We look for the share of Ni replaced by Pt at which LaNi5 (P6/mmm) has a density of 11.54 g/cm³, within 0.60 g/cm³. All runs use optB88-vdW in VASP. Runs are possible only at 0, 20, 60, 80 and 100 %.

The first result, at 0 %, is 8.38 g/cm³. Since the first run, at an extreme setting, came out too low, settings on only one side are left. Next: 20 %, giving 10.38 g/cm³. The change went the right way but not far enough. Moving on to 60 % gives 13.48 g/cm³. Neither 20 % nor 60 %, adjacent among the available settings, comes within tolerance of the target, although 11.54 g/cm³ lies between their results. The nearer one is 20 % (10.38 g/cm³). Interpolating linearly, the target would be reached at about 35 %.